Finding the pressure that gives Cd3HgTe4 (P-43m) the wanted minimum direct gap

The question is at which pressure the minimum direct gap of Cd3HgTe4 (P-43m) reaches 0.55 eV, within 0.03 eV. I answer it with PBEsol calculations in VASP. My runs are limited to 0, 2, 4 and 8 GPa.

My first setting was 0 GPa, which gives 0.24 eV. I began at one end of the available settings. The value was too low, so the only settings left to try were on one side, and I continued with 2 GPa. It gave 0.36 eV. From the last two runs, a linear estimate points to about 5.2 GPa, so I chose 4 GPa as the nearest available setting. It gives 0.46 eV. The direction was right, but the step was too short. The next run is at 8 GPa, with 0.62 eV. The search ends without a match. Between the neighbouring settings 4 GPa and 8 GPa the result crosses 0.55 eV, but neither run is within tolerance. I record 8 GPa as the closest, with 0.62 eV, and estimate by straight-line interpolation that 0.55 eV would be reached at about 6.3 GPa.

Below is a summary of each run mentioned so far, kept in the order they were made.

```
pressure (GPa),minimum direct gap (eV)
0,0.24
2,0.36
4,0.46
8,0.62
```